Screening films with (11-20) faces by ionisation energy

Goal: among 14 films with (11-20) faces, one with an ionisation energy of 5.945 eV, within 0.100 eV. The ionisation energy is calculated per candidate with PBEsol in GPAW.

Known values of the band gap from earlier calculations are given for all candidates in the table below.

```
candidate,crystal structure,film,band gap (eV)
CdHgTeS(11-20),P3m1,6.6 Å,1.4
Ga2In2SbAsP2(11-20),–,"8 Å, Sb at the surface",1.3
CdHgS2(11-20),P3m1,4.2 Å,1.9
Al2CS(11-20),P3m1,8.6 Å,1.3
ZnSiCS(11-20),R3m,9.9 Å,1.0
Ba2Li2CS(11-20),P-6m2,8.3 Å,0.2
GaP(11-20),wurtzite,7.8 Å,1.7
LuF3(11-20),P-3m1,7.7 Å,6.2
K2PtC2(11-20),P-3m1,7.6 Å,0.4
GeSn2C(11-20),R3m,7.8 Å,0.2
Sn2TeS(11-20),R-3m,8.5 Å,0.6
AlInAsP(11-20),R3m,8.1 Å,1.2
GaAgTeSe(11-20),P3m1,9.6 Å,0.8
AgInTe2(11-20),P3m1,4.6 Å,1.7
```

Among films with (11-20) faces, a larger band gap has mostly gone with a higher ionisation energy in earlier results. The search uses this to choose candidates.

Starting with GaAgTeSe(11-20), we get 5.276 eV. Since the value is below the target, the next choice is GaP(11-20), whose band gap is larger at 1.7 eV. The result is 5.588 eV. The result falls short of the target. We pick a crystal with a larger band gap, CdHgS2(11-20) at 1.9 eV, and obtain 5.895 eV. With this result the target of 5.945 eV is met, and the search among the crystals is complete.